# Finding a crystal with a given density among crystals that contain hafnium

The target is a density of 8.56 g/cm³, with a tolerance of 0.30 g/cm³, and the candidates are 16 crystals that contain hafnium. Their density is calculated one by one with PBEsol in the unnamed code.

The known values of the mean atomic mass for the candidates are collected in the following table.

| candidate | mean atomic mass (u) |
|---|---|
| HfTaW2O8 (P2/m) | 71 |
| HfPd3 (Cu3Au type) | 124 |
| HfSiS4 (I4_1/amd) | 56 |
| HfTiMoC (P6_3mc) | 84 |
| MgHf4ZnI2N6 (I4/mmm) | 82 |
| Zr2HfC3 (I4/mmm) | 66 |
| Hf2CO (R3m) | 96 |
| Hf2GeN2O3 (Cmc2_1) | 63 |
| HfW2SnS8 (C2/m) | 77 |
| Hf2AgSb3 (P-4m2) | 138 |
| HfNbB2 (R-3m) | 73 |
| Hf4NbN5 (R-3m) | 88 |
| HfGe2SnO6 (P4/mmm) | 54 |
| ZrHf2TiN2 (Amm2) | 87 |
| HfSi2N4 (R3m) | 42 |
| ZrHfSiB (P4/mmm) | 77 |

Earlier results for crystals that contain hafnium indicate that a higher mean atomic mass mostly goes together with a higher density. The choice of candidates was based on this. As a starting point, HfGe2SnO6 is calculated, giving a density of 6.80 g/cm³. As this is below the target, the next candidate is HfNbB2, whose mean atomic mass of 73 u is higher. Its calculation yields 9.52 g/cm³. A straight line through the last two results puts the target at a mean atomic mass of about 66 u. Of the remaining candidates, Zr2HfC3 comes nearest, with 66 u, and it gives 8.75 g/cm³. The search is complete with Zr2HfC3, which reaches 8.75 g/cm³ and so meets the target of 8.56 g/cm³ after three runs.